## Locating the biaxial strain in the (0001) plane at which NiAs (NiAs type) attains a target density of states near the Fermi level

The aim is to find the biaxial strain in the (0001) plane at which the density of states near the Fermi level of NiAs (NiAs type) reaches 0.582 states/eV per atom, within 0.004 states/eV per atom. This is determined by a series of PBE calculations in CP2K 2026.2. Calculations are available only at the following settings: -3, -2, -1 and 0 %.

A first calculation is made at 0 % and returns 0.620 states/eV per atom.
The initial calculation was made at an extreme setting and produced a value above the target. This leaves only settings on one side, and the search proceeds to −2 %, for which the result is 0.553 states/eV per atom.
According to a linear estimate based on the last two runs, the target should be met at about −1.1 %. At −1 %, the nearest setting that can be used, the result is 0.584 states/eV per atom.
The result at −1 %, 0.584 states/eV per atom, is sufficiently close to 0.582 states/eV per atom. In total, three runs were needed.

The runs described above are listed below in the order in which they were carried out.

\begin{tabular}{lr}
\hline
strain (\%) & DOS within 0.2 eV of the Fermi level (states/eV per atom) \\
\hline
0 & 0.620 \\
-2 & 0.553 \\
-1 & 0.584 \\
\hline
\end{tabular}